Search among 12 crystals that contain arsenic for one with a minimum direct gap of 1.84 eV, with a tolerance of 0.06 eV. The minimum direct gap of each candidate is calculated in turn, with PBE in Elk 10.4.9. Candidates and their known mean atomic mass:

```
candidate   structure  mean atomic mass (u)
Al3As2P         I-4m2                 43.63
AlIn4AsP4        Imm2                 68.51
OsAs2            Pnnm                113.36
AlInAs2           R3m                 72.91
Al3As2P          P3m1                 43.63
Al2Ga2AsP3       Amm2                 45.16
AlGaSbAs          R3m                 73.35
Y2Mg3As4        P-43m                 61.16
Mg2AsBr          R-3m                 50.86
Tl2SnAs2S6        P-3                 79.06
B2SbAs           P3m1                 54.58
AlGa2As3         P3m1                 65.20
```

Earlier results for crystals that contain arsenic show that those with a higher mean atomic mass mostly have a smaller minimum direct gap. This guides the choice among the candidates.

Mg2AsBr is calculated first and gives 0.85 eV. With the value too low, Al3As2P (I-4m2) comes next for its lower mean atomic mass of 43.63 u, and it gives 1.85 eV. That matches the target within tolerance, and the search ends with this crystal.